For AlFeCo2 (Heusler), the biaxial strain in the (001) plane is sought at which the mean nearest-neighbour distance equals 2.430 Å within a tolerance of 0.001 Å. The calculations are done with PBEsol in the unnamed code. The settings for which runs can be made are limited to -3, -2, -1 and 0 %. Values between or beyond these cannot be calculated.

The first run, at 0 %, gives 2.436 Å. The current value is too high. It is known that stretching a crystal usually moves its atoms apart, so the search continues with −2 %, which yields 2.424 Å. A straight line through the last two runs reaches the target at about −1.0 %. The nearest available setting is −1 %, which gives 2.430 Å. This is within the tolerance, and the search ends here.